### Search for a given band gap among crystals of space group Cm that contain nitrogen

Which of 10 crystals of space group Cm that contain nitrogen has a band gap of 1.8 eV, within 0.1 eV? Candidates are calculated one after another with PBE in GPAW 26.7.0.

Known values of mean atomic mass for all candidates are listed below.

| candidate | mean atomic mass (u) |
|---|---|
| YAlN2 | 35.98 |
| Al2GaInN4 | 36.82 |
| HfMo2N3 | 68.74 |
| ScAl2Ga3N6 | 32.68 |
| Y4ScInN6 | 49.95 |
| ZrHf2Ti2N5 | 61.40 |
| ScAlIn2N4 | 44.70 |
| Ta5WN3 | 125.62 |
| HfSiN2O | 50.12 |
| YAl2In3N6 | 47.61 |

Earlier results for crystals of space group Cm that contain nitrogen show that those with a higher mean atomic mass mostly have a smaller band gap. This guides the choice among the candidates.

For YAl2In3N6, the first candidate, the calculation gives 0.9 eV.

With the result too low, ScAl2Ga3N6 is chosen for its lower mean atomic mass of 32.68 u. It returns 2.6 eV.

The last two points, taken on a straight line, suggest a mean atomic mass of about 39.71 u. The best remaining match is Al2GaInN4, with 36.82 u, and its result is 1.6 eV.

Since the result falls short of the target, YAlN2 follows, its mean atomic mass being lower at 35.98 u. The result is 1.8 eV.

This is the crystal the search was looking for, found after four runs.